Which of 10 crystals of two elements has an effective electron mass of 0.40 mₑ, within 0.01 mₑ? The effective electron mass is calculated one candidate at a time with PBE in GPAW.

For each candidate, the band gap from earlier calculations is shown in the table.

```
candidate	band gap (eV)
Si9Ge5 (Cm)	0.5
SiGe (P2_1/m)	0.5
CdS (zinc blende)	1.0
Zr3N4 (Fd-3m)	0.6
K2Te (antifluorite)	2.2
TiO2 (Fd-3m)	3.3
ZnO (wurtzite)	0.7
Si3Ge (Cm)	0.3
CaSe (rock salt)	2.1
SrSe (rock salt)	2.3
```

In earlier results for crystals of two elements, band gap and effective electron mass mostly rise together. We pick candidates with this in mind. ZnO is calculated first. The effective electron mass is 0.14 mₑ. To bring the value up, a crystal with a larger band gap is chosen. This is CaSe (2.1 eV), which gives 0.41 mₑ. This crystal is the one that was looked for.